Using CP2K 2026.2 with optB88-vdW, we calculate the minimum direct gap of 9 crystals that contain gallium, one at a time, until one reaches 0.756 eV within 0.050 eV. Earlier calculations give the volume per atom of each candidate, listed below.

| candidate | volume per atom (Å³) |
|---|---|
| GaAlP2 (I-42d) | 20.915 |
| GaN (zinc blende) | 11.905 |
| GaAlN2 (P3m1) | 11.230 |
| GaInCdO4 (R3m) | 13.346 |
| GaInSe2 (P6_3mc) | 28.276 |
| GaInAsCl (R3m) | 29.919 |
| Al2GaSb3 (Imm2) | 30.406 |
| Al3Ga3As4P2 (Cm) | 22.799 |
| GaAlAs2 (P-4m2) | 23.825 |

Earlier results for crystals that contain gallium show that those with a larger volume per atom mostly have a smaller minimum direct gap, which guides our choice among them. Starting with Al3Ga3As4P2, we obtain a minimum direct gap of 0.873 eV. To bring the value down, the search moves to a larger volume per atom and takes GaAlAs2 (23.825 Å³), which gives 0.763 eV. That matches the target of 0.756 eV, so this is the crystal sought.